This section determines, by PET-OMAD-S calculations in UPET 0.3.1, the pressure that brings the volume per atom of InTlSe2 (I4/mcm) to 24.852 Å³ within 0.200 Å³. Only the settings 0, 1.5, 3, 4.5 and 6 GPa can be computed.

Run 1: at 0 GPa, result 27.134 Å³. It is known that pressure lowers the volume per atom. With the present value too high, the next run uses 3 GPa and gives 24.921 Å³. The deviation from 24.852 Å³ is within the tolerance. The search is complete after two runs.